### Which of the crystals that contain selenium has the wanted minimum direct gap

Here the question is which of 8 crystals that contain selenium gives a minimum direct gap of 3.23 eV. A deviation of 0.08 eV is allowed. The minimum direct gap is calculated candidate by candidate, using r2SCAN+D3(BJ) in VASP 6.6.1. Each candidate's mean nearest-neighbour distance comes from an earlier calculation. The table gathers these values.

| candidate | mean nearest-neighbour distance (Å) |
|---|---|
| Ti2Sn2SeS7 (P3m1) | 2.508 |
| BSe (R-3m) | 1.885 |
| HfTeSe (P6_3mc) | 2.750 |
| PtSn3Se2S6 (Cm) | 2.518 |
| W3Se2S4 (Cm) | 2.431 |
| Se2C (R-3c) | 1.694 |
| WMoTeSe3 (C2/m) | 2.559 |
| Hf2TiSe3S3 (Cm) | 2.523 |

Earlier results cover crystals that contain selenium. In them, the minimum direct gap is mostly smaller where the mean nearest-neighbour distance is larger. This helps decide which candidate to try.

WMoTeSe3 is calculated first. The result is 1.23 eV. The value is too low. The next crystal, BSe, has a smaller mean nearest-neighbour distance: 1.885 Å. It gives 3.27 eV. The search ends with BSe. Its value of 3.27 eV meets the target.